## Finding the biaxial strain in the (001) plane that gives Si5GeN8 (Pm) a wanted band gap

The question here is which biaxial strain in the (001) plane gives Si5GeN8 (Pm) a band gap of 5.520 eV, within 0.020 eV. We calculate the band gap with HSE06@PBE, using GPAW. For the geometry, we rely on a prior relaxation with PBE. The calculations are possible at -1.5, -0.75, 0, +0.75 and +1.5 % and at no other setting.

We start at -1.5 % and obtain 5.598 eV. I start at one end of the range, and the result is too high. This leaves settings on one side only. With 0 %, the value becomes 5.436 eV.

We fit a straight line to the last two runs and find the target at roughly -0.78 %. Running at -0.75 %, the nearest available setting, gives 5.530 eV. This lies within the tolerance of the target, so the search ends after three runs.